Target: a bulk modulus of 61.81 GPa, within 10.00 GPa. Candidates: 12 crystals of space group P-6m2. Each is calculated in turn with MACE-MPA-0 in MACE 0.3.16.

Known values of the volume per atom, from earlier calculations:

| candidate | volume per atom (Å³) |
|---|---|
| VCo2MoP4 | 12.610 |
| KZn4SbO3 | 18.539 |
| W4MoN5 | 9.862 |
| Sc2GaInSe6 | 26.173 |
| NiPtRu6 | 13.681 |
| Zr2HfTaN4 | 11.626 |
| Rh6WMo | 14.335 |
| YMn6Si3Ge2Sn | 14.599 |
| ScHf4AlN2 | 16.534 |
| NbCrMo2N4 | 9.893 |
| ZrW4C5 | 10.768 |
| ScTaGeO | 14.370 |

For crystals of space group P-6m2, earlier results link a larger volume per atom to a lower bulk modulus in most cases, which helps pick the next candidate.

1. The first candidate is W4MoN5, with a bulk modulus of 476.10 GPa.
2. Since the value is too high, Sc2GaInSe6 is tried next for its larger volume per atom of 26.173 Å³. It gives 55.13 GPa.

A match. Search finished after two runs.